The task is to find which of 13 films with (110) faces that contain oxygen has a band gap of 6.3 eV, within 0.1 eV. The band gap is calculated with PBEsol in GPAW 26.7.0, one candidate at a time. For each candidate, the mean nearest-neighbour distance is already known from previous calculations, and the table below gathers them.

| candidate | crystal structure | film | mean nearest-neighbour distance (Å) |
|---|---|---|---|
| Ge2N2O(110) | Cmc2_1 | 4.9 Å | 1.7761 |
| Cd3Hg2O5(110) | – | 8 Å, Hg at the surface | 2.3014 |
| TaAlO4(110) | I4_1md | 9.2 Å | 1.8733 |
| SiCO4(110) | C222_1 | 4.4 Å | 1.4346 |
| SnSiO4(110) | C222_1 | 15.3 Å | 1.6976 |
| YAsO4(110) | I4_1/amd | 10.0 Å | 1.8041 |
| TiRuO4(110) | I4_1md | 6.9 Å | 1.8627 |
| NaNO2(110) | Imm2 | 11.9 Å | 1.5525 |
| TiO2(110) | rutile | 13.0 Å | 1.8679 |
| Ba2CaMoO6(110) | Fm-3m | 11.8 Å | 2.1112 |
| IrO2(110) | Pa-3 | 6.9 Å | 1.9287 |
| LaSO(110) | Cmce | 13.4 Å | 2.2288 |
| Mg2ZnHgO4(110) | – | 8 Å, Hg at the surface | 2.0881 |

In earlier results for films with (110) faces that contain oxygen, the crystals whose mean nearest-neighbour distance is larger mostly have a band gap that is smaller. This trend guides the choice. Starting with YAsO4(110), we find a band gap of 3.5 eV. The result lies below the target. We therefore turn to a crystal with a smaller mean nearest-neighbour distance, namely SiCO4(110) (1.4346 Å), and obtain 6.2 eV. This crystal satisfies the search, which ends here after two runs.